Searching over pressure for a target volume per atom in TaNb3C4 (C2/m)

For TaNb3C4 (C2/m) I wanted the pressure at which the volume per atom reaches 10.948 Å³, within 0.007 Å³. I searched for it with PBEsol calculations in VASP. Runs can be done at 0, 1.5, 3 and 4.5 GPa and at no other setting.

I started at 0 GPa, which gave 10.994 Å³. The value so far is too high. Since pressure lowers the volume per atom, I moved to 3 GPa, which gave 10.897 Å³. Drawing a straight line through the last two results, I expected the target near 1.4 GPa. The closest setting I could use was 1.5 GPa, which gave 10.946 Å³. Since this lies within the tolerance, no further runs were needed. The search took three runs in total.